It is asked which of 13 crystals of four elements has an isotopically pure lattice thermal conductivity at 300 K of 18.9 W/(m K), within 0.7 W/(m K). The isotopically pure lattice thermal conductivity at 300 K is calculated with PBEsol in the unnamed plane-wave code for one candidate at a time.

The Debye temperature of each candidate is known from earlier calculations and is listed in the table below.

| candidate | elastic Debye temperature (K) |
|---|---|
| Zn5Te2Se2S (R3m) | 259.41 |
| AlIn5As2P4 (P3m1) | 280.78 |
| AlGa2In2Sb5 (R3m) | 224.88 |
| Ga3SbAsP (P3m1) | 317.22 |
| GaCuHg2Se4 (I-4) | 195.65 |
| Al2In2SbAs3 (Amm2) | 271.43 |
| Zn4Te2SeS (P3m1) | 253.95 |
| Al3SbAsP (P3m1) | 367.87 |
| Cd5TeSeS3 (R3m) | 191.04 |
| Zn2Cd2Te3Se (P3m1) | 184.34 |
| Tl2CuAgTe4 (I-4) | 149.81 |
| MgPb3Te2Se2 (R3m) | 197.54 |
| Mg2Zn2CdTe5 (I-4m2) | 189.25 |

The choice is guided by a trend seen in earlier results for crystals of four elements: among them, a higher Debye temperature mostly goes with a higher isotopically pure lattice thermal conductivity at 300 K. The search begins with GaCuHg2Se4, and its isotopically pure lattice thermal conductivity at 300 K is found to be 1.6 W/(m K). A crystal with a higher Debye temperature is needed because the last value is too low. The choice falls on Ga3SbAsP (Debye temperature 317.22 K), which gives 19.1 W/(m K). With this, the crystal that was sought has been found.